**Ge2SnPb (Pmm2): setting the density by biaxial strain in the (100) plane**

For Ge2SnPb (Pmm2), the biaxial strain in the (100) plane is varied until the density reaches 6.56 g/cm³, within 0.01 g/cm³. Each value comes from PBEsol in the unnamed plane-wave code. The calculations can be run at -2.4, -1.6, -0.8 and 0 % and at no other settings.

The first run, at 0 %, gives 6.51 g/cm³. The value so far is too low. Since stretching a crystal usually lowers its density, the next setting is -1.6 %, which gives 6.61 g/cm³.

The last two runs, joined by a straight line, point to about -0.80 %. The closest setting we can use is -0.8 %, giving 6.56 g/cm³. The result lies within the tolerance, and the search ends after three runs.